Candidate by candidate, PBE0 calculations in the unnamed code test 11 crystals that contain selenium for a band gap within 0.10 eV of 4.26 eV. The following table gives the known mean atomic mass of each candidate.

\begin{tabular}{lr}
\hline
candidate & mean atomic mass (u) \\
\hline
CaSe (CsCl type) & 60 \\
SnSe (zinc blende) & 99 \\
GeSe2 (I-42d) & 77 \\
TlGaSe2 (C2/c) & 108 \\
PbSe (rock salt) & 143 \\
MgSe (zinc blende) & 52 \\
CdSe (zinc blende) & 96 \\
TlBiSe2 (R-3m) & 143 \\
NaGdSe2 (R-3m) & 85 \\
MgSe (rock salt) & 52 \\
TiSe (NiAs type) & 63 \\
\hline
\end{tabular}

Among crystals that contain selenium, a higher mean atomic mass mostly goes with a smaller band gap, according to earlier results. The search uses this to pick its next candidate.

First up is TiSe, yielding 0.00 eV. To raise the value, we try MgSe (zinc blende), with a mean atomic mass of 52 u, which is lower. It returns 4.29 eV. This is the crystal the search is after, found after two runs.